Using Quantum ESPRESSO 7.5 with PBEsol, I went through 17 crystals that contain barium one at a time to find one with a mean nearest-neighbour distance of 4.185 Å, within 0.060 Å. The candidates, with their mean atomic mass, which is known already:

| candidate | mean atomic mass (u) |
|---|---|
| BaCaAsI (Pmm2) | 95 |
| Ba3Zn2Cd (P-3m1) | 109 |
| Ba2TiNbSe6 (P-3m1) | 89 |
| Ba2TaAlO6 (P4/mmm) | 58 |
| Ba2SrTi3O9 (P4mm) | 43 |
| BaTiCuO4 (I4mm) | 45 |
| BaSrScTaO6 (P4/nmm) | 55 |
| BaPbO3 (cubic perovskite) | 79 |
| BaSr (CsCl type) | 112 |
| BaNa6As (R-3m) | 44 |
| BaInP (P6_3/mmc) | 94 |
| BaCu2S2 (I4/mmm) | 66 |
| Ba2SrHf3O9 (P4/mmm) | 69 |
| BaPd2P2 (P4/mmm) | 82 |
| Ba2Li2CS (P-6m2) | 55 |
| BaZrNbPbO6 (P4/nmm) | 62 |
| BaSrHf2O6 (Imm2) | 68 |

For crystals that contain barium, previous results show the mean nearest-neighbour distance is mostly larger where the mean atomic mass is higher. We use this to pick the next candidate.

Starting with Ba3Zn2Cd, the calculated mean nearest-neighbour distance is 3.480 Å. That's too low, so next is a crystal with a higher mean atomic mass: BaSr, at 112 u. It gives 4.147 Å. That matches the target of 4.185 Å, and the search is done after two runs.